This section describes a search for the strain along [0001] under uniaxial stress that brings the transverse strain of La2SO2 (P-3m1) to 0.43 %, with a tolerance of 0.08 %. All runs use MACE-MPA-0 in MACE. Runs are restricted to the settings -2.4, -1.2, +1.2 and +2.4 %.

The first run is made at +1.2 % and gives -0.38 %. The value obtained so far is too low. Since a crystal that is stretched in one direction usually shrinks across it, the next run is made with -1.2 %, which gives 0.39 %. The target is thereby met within the tolerance, so no further runs are made.